Finding the share of Si replaced by Al that gives Co3RuSi4 (R3) the wanted maximum atomic spin moment

The question here is which share of Si replaced by Al gives Co3RuSi4 (R3) a maximum atomic spin moment of 0.307 μB, within 0.010 μB, and we settled it with PBE calculations in CP2K 2026.2. We took structures that had already been relaxed with PBEsol. Calculations are available only at 0, 6.25, 12.5 and 25 %, so the answer is limited to these settings.

The search began at 12.5 %, where the value is 0.472 μB. The value is above the target, but a single run gives no direction, so we tried 25 % next and obtained 0.606 μB. The value moved away from the target, and the next run was therefore at 6.25 %, on the opposite side. It gives 0.412 μB. The change was in the right direction but too small, and the next run, at 0 %, goes further. It gives 0.307 μB. That is close enough to the target, 0.307 μB, and the search stops here after four runs.